Which of 13 crystals of two elements has an effective electron mass of 0.302 mₑ, within 0.030 mₑ? We calculate the effective electron mass with LAK in VASP, one candidate at a time. We know the band gap of each candidate from earlier calculations, and the table shows these values.

| candidate | band gap (eV) |
|---|---|
| Si3Ge5 (R3m) | 1.09 |
| SnO2 (rutile) | 1.94 |
| CsI (rock salt) | 4.22 |
| MgSe2 (Pa-3) | 2.42 |
| MgO (rock salt) | 5.95 |
| BaO2 (I4/mmm) | 2.82 |
| KI (CsCl type) | 4.06 |
| La2O3 (P-3m1) | 4.29 |
| TiO2 (Fd-3m) | 3.86 |
| CsBr (rock salt) | 4.70 |
| SiO2 (rutile) | 6.72 |
| CdTe (zinc blende) | 1.12 |
| SnO2 (P3_221) | 2.40 |

Earlier results for crystals of two elements show that those with a larger band gap mostly have a larger effective electron mass, and this guides the choice of the next candidate.

A first calculation for MgO yields 0.368 mₑ. The result lies above the target. We therefore turn to La2O3, whose band gap of 4.29 eV is smaller, and obtain 1.306 mₑ. Here the rule of thumb fails: La2O3 moves away from the target, which shows that the band gap is only part of the picture. Since the value is too high, we choose Si3Ge5, with a smaller band gap of 1.09 eV. The calculation gives 0.189 mₑ. A linear estimate gives a band gap of about 1.41 eV. CdTe comes nearest among the remaining candidates, with 1.12 eV, and its result is 0.090 mₑ. The value for CdTe moves the wrong way. Clearly the band gap is not all that counts. A larger band gap should raise the value, so we try SnO2 (P3_221) (2.40 eV) and find 0.329 mₑ. This value meets the target of 0.302 mₑ, so the search has found its crystal.